### Crystals with the zinc-blende structure screened for a given maximum zone-centre phonon frequency without LO shift

Sought is a crystal among 9 crystals with the zinc-blende structure whose maximum zone-centre phonon frequency without LO shift is 309 cm⁻¹ (within 9 cm⁻¹). Candidates are calculated one after the other with MS2, using VASP 6.6.1.

The volume per atom of each candidate, known from earlier calculations, is listed in the table below.

```
candidate	volume per atom (Å³)
InAs	28.371
SiPb	30.181
ScAs	28.561
CdS	25.400
GeSn	28.631
ScN	14.667
SiGe	21.422
TiGe	24.586
InSb	34.704
```

Among crystals with the zinc-blende structure, a larger volume per atom has mostly been found together with a lower maximum zone-centre phonon frequency without LO shift in earlier results. The choice of the next candidate was guided by this. For InSb, the first candidate, a maximum zone-centre phonon frequency without LO shift of 172 cm⁻¹ is calculated. The value lies below the target, and a candidate with a smaller volume per atom is taken: InAs (28.371 Å³), which gives 208 cm⁻¹. Too low a value is found, so the search moves to a smaller volume per atom. For TiGe, with 24.586 Å³, 283 cm⁻¹ is obtained. The linear estimate from the last two results is a volume per atom of about 23.274 Å³. The remaining candidate nearest to that is SiGe, at 21.422 Å³, and it gave 426 cm⁻¹. Search outcome: no match. According to the guiding rule and the values computed so far, the wanted crystal should have a volume per atom in the range 21.422 Å³ to 24.586 Å³. No candidate left untested falls within this range. The closest value, 283 cm⁻¹, was given by TiGe.